Finding the biaxial strain in the (0001) plane that gives MgZnSe2 (P6_3mc) the wanted density

Here we search for the biaxial strain in the (0001) plane at which the density of MgZnSe2 (P6_3mc) equals 4.232 g/cm³ to within 0.009 g/cm³, using PET-OMat-S+D3(BJ) in UPET. We can only run the calculation at 0, +1.2, +2.4 and +3.6 %.

Our first run is at +3.6 % and gives 4.059 g/cm³.
With the value too low at this point, the physics helps: stretching a crystal usually lowers its density. Following that, the next setting is +1.2 %, which gave 4.172 g/cm³.
A linear estimate based on the last two runs gives about −0.1 %. The closest available choice is 0 %, which yields 4.234 g/cm³.
This is close enough to the target of 4.232 g/cm³, and the search ends after three runs.